For SiGeO4 (Cmmm), we seek the biaxial strain in the (100) plane at which the in-plane stress comes to -5.6 GPa within 1.0 GPa, using rigid-ion Morse calculations in LAMMPS 22 Jul 2025. Calculations are available only at -2, -1, +1 and +2 %, so the answer must be chosen from these settings.

In the first run, at +2 %, the value obtained is 10.4 GPa. Because more stretching needs more tensile stress, a value that is too high calls for a move to -1 %. That setting gives -5.9 GPa. This agrees with the target of -5.6 GPa within the tolerance, so the search ends after two runs.